### Biaxial strain in the (001) plane needed for a target volume per atom of HfO2 (P4_2/nmc)

Which biaxial strain in the (001) plane brings the volume per atom of HfO2 (P4_2/nmc) to 11.488 Å³, within 0.010 Å³? Calculations with rVV10, done in Quantum ESPRESSO 7.5, settle this. Only the settings 0, +0.5, +1 and +1.5 % can be computed.

First run at 0 %. Result: 11.397 Å³. The value so far is too low. Since stretching a crystal usually gives it more volume, the next setting is +0.5 %. It gives 11.486 Å³. This is close enough. The search stops.